To establish the pressure at which the maximum zone-centre phonon frequency without LO shift of ZnPt (P4/mmm) equaled 210.37 cm⁻¹ to within 0.90 cm⁻¹, a series of optB88-vdW calculations was run in CP2K 2026.2. Only the settings 0, 2.5, 5 and 7.5 GPa were available for the calculations.

The search began at 0 GPa, which gave 192.46 cm⁻¹. Since the opening run at an outermost setting fell short of the target, the search continued on the one remaining side, with 5 GPa, which yielded 203.67 cm⁻¹.

A linear estimate based on the last two runs gave about 8.0 GPa, and the next calculation was made at the nearest setting, 7.5 GPa. It gave 210.11 cm⁻¹. With this value within the tolerance, the search ended.